The aim is to find the biaxial strain in the (100) plane giving TaWN2 (Pmm2) a Fermi velocity of 4.93 ×10⁵ m/s, accurate to 0.04 ×10⁵ m/s. Each run is an r2SCAN calculation in VASP 6.6.1. The geometries used here come from an earlier relaxation with PBE. Only the settings -3, -1.5, 0, +1.5 and +3 % are available for runs.

A first calculation at -3 % yields 5.64 ×10⁵ m/s. The first setting tried sits at the edge of the range, and the result was too high. Only settings on one side are left to try. 0 % comes next and yields 5.18 ×10⁵ m/s. A straight line through the last two runs reaches the target at about +1.6 %. The nearest available setting is +1.5 %, which gives 4.95 ×10⁵ m/s. This meets the target of 4.93 ×10⁵ m/s within the tolerance, so no further runs are needed.